# The band gap of ZrSn2S6 (single layer) as a function of share of S replaced by Se

At which share of S replaced by Se does the band gap of ZrSn2S6 (single layer) come to 1.175 eV, within 0.040 eV? I answered this with r2SCAN calculations in GPAW. The available settings are 0, 16.7, 50, 83.3 and 100 %. No runs are possible between or beyond these values.

I started at 0 %, which gave 1.354 eV.

My first run used a setting at one end of the available range, and its value was already too high. That left only the settings on one side, so I ran 50 % next, which gave 0.864 eV.

Drawing a straight line through the last two results, I expected the target near 18 %. The closest setting I could use was 16.7 %, which gave 1.164 eV.

Since this lies within the tolerance, no further runs were needed. The search took three runs in total.